The task is to find the biaxial strain in the (11-20) plane at which WO3 (P6/mmm) has an in-plane stress of 9.28 GPa, within 1.00 GPa, using HSE06 in the unnamed plane-wave code. The choice is limited to -2.4, -1.2, +1.2 and +2.4 %, since runs are possible only there.

Starting at -1.2 %, the value is -6.93 GPa. So far the result is too low, and more stretching needs more tensile stress. The search therefore continues with +1.2 %, giving 6.27 GPa.

Right direction, not far enough: the next run, at +2.4 %, gives 11.92 GPa. The search ends without a match. Settings +1.2 % and +2.4 % are neighbours whose results enclose 9.28 GPa, yet both miss the tolerance. The best available is +2.4 % (11.92 GPa), and interpolating between the two gives about +1.8 %.